**Selection of crystals that contain zinc with a given band gap**

Which of 10 crystals that contain zinc has a band gap of 0.47 eV, within 0.04 eV? The band gap is calculated with PBEsol+SOC in FLEUR MaX-R8.1, one candidate at a time. Structural relaxation was done separately, with PBEsol, before these calculations.

The known mean atomic mass of the candidates is as follows.

```
candidate  structure  mean atomic mass (u)
BaZn2P2        P-3m1                 66.01
MgZn2CdO4     I4/mmm                 41.43
LuYZnOs        F-43m                129.87
TiZn       CsCl type                 56.62
LaZn       CsCl type                102.14
SrZn2P2        P-3m1                 56.07
MgZnO2        P4/mmm                 30.42
LaZn5         P6/mmm                 77.63
CaZn2P2        P-3m1                 46.56
ZnO        rock salt                 40.69
```

For crystals that contain zinc, earlier results indicate that the band gap is mostly smaller where the mean atomic mass is higher. The choice of candidates follows this.

The search begins with ZnO. Its band gap is 0.88 eV.

Being above the target, this calls for a higher mean atomic mass. BaZn2P2, at 66.01 u, gives 0.48 eV.

This crystal meets the target of 0.47 eV within the tolerance, and the search stops.